Volume per atom across crystals that contain aluminium and the search for a target value

We want to find, among 13 crystals that contain aluminium, one with a volume per atom of 10.5 Å³, give or take 0.7 Å³. I calculate the volume per atom with PET-MAD-S 1.6 in UPET for one candidate after the other. The mean atomic mass of each candidate is already known and is listed below.

| candidate | mean atomic mass (u) |
|---|---|
| AlIn4As3N2 (C2) | 73.9 |
| Sc2AlGaIn2N6 (Pm) | 41.7 |
| AlGaIn8As10 (Pm) | 88.2 |
| AlGa2AsN4 (Pm) | 37.2 |
| YSc4AlN6 (P2/m) | 31.6 |
| Al2GaSbAs2 (I-4m2) | 65.9 |
| ScAlN2 (R3m) | 25.0 |
| HfNbAlC (P-6m2) | 77.6 |
| Al3GaSbAs3 (Pm) | 62.1 |
| YSc4AlN6 (C2/m) | 31.6 |
| YScAl3N5 (Imm2) | 28.5 |
| Al2In4Sb5P (P3m1) | 96.1 |
| Al3GaSb4 (Pm) | 79.7 |

Earlier results for crystals that contain aluminium show that those with a higher mean atomic mass mostly have a larger volume per atom, so I used that to guide the choice. Starting with Al2In4Sb5P, the result was 31.4 Å³. Since the result is above the target, I moved to a lower mean atomic mass and took YSc4AlN6 (P2/m) (31.6 u), which gave 11.4 Å³. The linear estimate from the last two results is a mean atomic mass of about 28.7 u. The remaining candidate nearest to that is YScAl3N5, at 28.5 u, and it gave 10.4 Å³. Since that is close enough to 10.5 Å³, this crystal is the one the search was meant to find, and the search ends after three runs.